The question was which of 14 crystals of space group P3m1 had a band gap of 1.371 eV, within 0.050 eV. The band gap was calculated for one candidate at a time with LDA in VASP 6.6.1. The crystal structures had been relaxed with r2SCAN before these calculations. Below, the already known mean atomic mass is listed for every candidate.

```
candidate	mean atomic mass (u)
SrGaSiH	46.6
SiGeSn4O8	50.3
Zn3HgS4	65.6
Cd3Se2S	87.9
B3AsP2	28.2
ZrMoN2	53.8
Al3Ga2InN6	34.9
Zn4SiGeO8	35.0
GaIn2N3	56.9
ZrNb3Al2C2	56.0
TaSi2C3	45.5
Zr2Ge3Pb4C3	105.4
Ta5Ge3PbC3	113.8
GaIn2P3	65.4
```

Among crystals of space group P3m1, a higher mean atomic mass had mostly gone with a smaller band gap in earlier results. The choice was guided by this.

The first candidate was Zr2Ge3Pb4C3, whose band gap came out as 0.000 eV.

A candidate with a lower mean atomic mass was needed because the result was too low. SiGeSn4O8, with 50.3 u, gave 1.280 eV.

The straight line through the last two points reached the target at a mean atomic mass near 46.4 u. The next candidate was therefore SrGaSiH, whose mean atomic mass is 46.6 u. It gave 0.330 eV.

The result for SrGaSiH moved away from the target, against the rule of thumb, so the mean atomic mass was not all that counted. To raise the value, Al3Ga2InN6 was calculated next, its mean atomic mass being 34.9 u and thus lower. The result was 1.357 eV.

This crystal matched the target of 1.371 eV, and the search was ended after four runs.